# Mean nearest-neighbour distance of ZrPbBr6 (single layer) as a function of biaxial strain in its plane

Goal: the biaxial strain in its plane where ZrPbBr6 (single layer)'s mean nearest-neighbour distance comes to 2.6751 Å, within 0.0008 Å. Calculations are done with PBEsol in Quantum ESPRESSO 7.5. The choice of setting is limited to -3, -1.5, 0, +1.5 and +3 %.

The first run is at 0 %. It gives 2.6690 Å. So far the value is too low. Since stretching a crystal usually moves its atoms apart, we move to +1.5 %. The result is 2.6727 Å. A linear estimate from the last two runs gives about +2.5 %. The closest setting we can use is +3 %. The result is 2.6769 Å. No available setting hits 2.6751 Å. It lies between the results for +1.5 % and +3 %, and both are outside the tolerance. The best is +3 %, with 2.6769 Å. A straight line between the two results gives about +2.4 %.